### Finding the pressure at which LiBr (rock salt) reaches the wanted elastic constant C12

We look for the pressure at which LiBr (rock salt) has an elastic constant C12 of 26 GPa, within 1 GPa. All runs use PBEsol in Quantum ESPRESSO. At present, runs can be done only at 0, 5, 10 and 15 GPa.

The first result, at 0 GPa, is 17 GPa. Result of the first run: too low, at the end of the range of settings. The search therefore continues on the one remaining side, with 10 GPa, which gives 34 GPa. A straight line through the last two results meets the target at about 5.3 GPa, so we run at the nearest available setting, 5 GPa, and get 26 GPa. This is close enough to the target, and the search ends after three runs.